Using PBE in GPAW 26.7.0, we searched for the thickness of a film with (110) faces at which AlGaCo2 (P4/mmm) has a work function of 4.808 eV, within 0.006 eV. Only 4.1, 6.1, 8.1 and 10.1 Å are available as settings for the runs.

At 4.1 Å, the result is 4.739 eV. The result of the first run was too low. That run used a setting at the end of the range, so only one side was left to search. With 8.1 Å, the value was 4.849 eV.

Between 4.1 Å and 8.1 Å the result crosses the target, so the next setting is 6.1 Å. It gives 4.805 eV. The search stops here, since the result matches 4.808 eV within the tolerance.